My question here is simple: what pressure brings the lattice parameter a of Bi (P4/nmm) to 4.537 Å, give or take 0.005 Å? To find out, I ran PBEsol calculations in VASP 6.6.1. Only the following settings could be computed: 0, 0.5, 1 and 1.5 GPa.

The first calculation, at 0 GPa, comes out at 4.546 Å. So far the value was too high. It is well established that pressure usually shortens the lattice parameters, so the next setting to try was 1 GPa, and it gave 4.501 Å.

Since 0 GPa and 1 GPa bracket the target, the next run is at 0.5 GPa, in between. It gives 4.521 Å. The search finishes without a match. The target of 4.537 Å falls between the results for the neighbouring settings 0 GPa and 0.5 GPa, yet both miss it by more than the tolerance. I would pick 0 GPa, at 4.546 Å, as the closest, and a straight line between the two results crosses the target at roughly 0.18 GPa.